We want to know the biaxial strain in the (001) plane at which IrMoO5 (Amm2) has an in-plane stress of 7.883 GPa, to within 0.900 GPa. The runs below were done with PBEsol in VASP. Keep in mind that runs exist for -1.6, -0.8, +0.8 and +1.6 % only.

At −0.8 %, the first run gives −4.781 GPa. We know that more stretching needs more tensile stress. With the value too low, the next run uses +1.6 % and gives 8.303 GPa. With this result the target of 7.883 GPa is met, and the search ends. An interpolation between the runs suggests that exactly 7.883 GPa corresponds to about +1.523 %.